For MoS2 (2H-MoS2 type), the goal is a width of the top valence band of 1.81 eV within 0.02 eV, and r2SCAN+rVV10 calculations in the unnamed plane-wave code are used to find the pressure that achieves it. Because the runs could be performed only at 0, 0.9, 2.1, 4.5, 9, 15 and 22.5 GPa, the search for the wanted value is restricted to these settings.

Starting at 0 GPa, the calculation returns 1.68 eV.

With the first run at a limit of the range and its value too low, the search could move in one direction only. It turned next to 2.1 GPa, and the result was 1.80 eV. This meets the target of 1.81 eV within the tolerance, and the search stops.